At which biaxial strain in the (0001) plane does the volume per atom of Na3I2Cl (P-3m1) come to 31.6 Å³, within a tolerance of 0.1 Å³? This is established through calculations with PBE using VASP 6.6.1. Results can be obtained at -1.5, 0, +1.5 and +3 %, and at no other settings.

At 0 %, the first run produces a value of 30.5 Å³. The result so far is too low. The relation that stretching a crystal usually gives it more volume determines the side on which the search continues, and the calculation at +1.5 % yields 31.1 Å³.

A linear estimate based on the last two results places the target near +2.7 %. The run is therefore made at +3 %, the closest available setting, and yields 31.6 Å³. The target of 31.6 Å³ is met at +3 %, where the result is 31.6 Å³. In all, three runs were made.